## Search among crystals of two elements for a target effective electron mass

To identify which of 12 crystals of two elements reaches an effective electron mass of 0.307 mₑ, within 0.030 mₑ, the candidates are calculated in turn with PBE in GPAW 26.7.0. Earlier calculations give the following values of the band gap for the candidates.

```
candidate,structure,band gap (eV)
Si3Ge2,Cm,0.501
SiGe,R-3m,0.398
CdSe,zinc blende,0.501
LiC,Immm,3.305
ZnSe,P3m1,1.182
KI,CsCl type,3.273
NaCl,CsCl type,3.977
Ge3N4,P31c,2.013
Li3N,P6/mmm,0.972
SiO2,Pna2_1,5.648
ZrO2,P4_2/nmc,4.055
Sc2Se3,R-3c,1.098
```

It is known from earlier results for crystals of two elements that the effective electron mass is mostly larger when the band gap is larger. The search is directed accordingly.

Ge3N4 is calculated first and yields 0.241 mₑ. The value lies below the target. The next candidate, KI, has a larger band gap (3.273 eV) and yields 0.298 mₑ. This crystal matches the target of 0.307 mₑ, and the search is stopped.